Which of 12 crystals that contain lead has a minimum direct gap of 4.87 eV, within 0.20 eV? To answer this, we run GLLB-SC calculations in GPAW, one candidate at a time. Before these calculations, we relax the crystal structures with PBEsol.

Each candidate comes with a known mean atomic mass, listed in the table below.

\begin{tabular}{lrr}
\hline
candidate & structure & mean atomic mass (u) \\
\hline
ZnPb2Se3 & P3m1 & 119 \\
Pb3SeS2 & Immm & 127 \\
GePbSeS3 & P1 & 76 \\
BaPbC2S2N2Cl2 & Pm & 53 \\
Pb2SeS & C2/m & 131 \\
MgPb4SeS4 & Cm & 106 \\
MgHg2PbS4 & P3m1 & 95 \\
ZrTiPb2O6 & I4mm & 65 \\
CdPbSe2 & R3m & 119 \\
Li8PbO6 & R-3 & 24 \\
CdPbS2 & P-4m2 & 96 \\
ZnHgPbS3 & P3m1 & 95 \\
\hline
\end{tabular}

To choose the next candidate, I rely on earlier results for crystals that contain lead: those with a higher mean atomic mass mostly have a smaller minimum direct gap.

For the first candidate, CdPbSe2, we obtain 2.66 eV.

With the result below the target, we turn to a lower mean atomic mass. The candidate GePbSeS3 has a mean atomic mass of 76 u and gives 1.54 eV.

The rule of thumb fails for GePbSeS3, whose result lies further from the target. Clearly the mean atomic mass does not tell the whole story, and the search goes on. Since the last value is too low, the next candidate is Li8PbO6, with a lower mean atomic mass of 24 u. We obtain 4.80 eV.

This ends the search: Li8PbO6 gives 4.80 eV, close enough to the target, after three runs.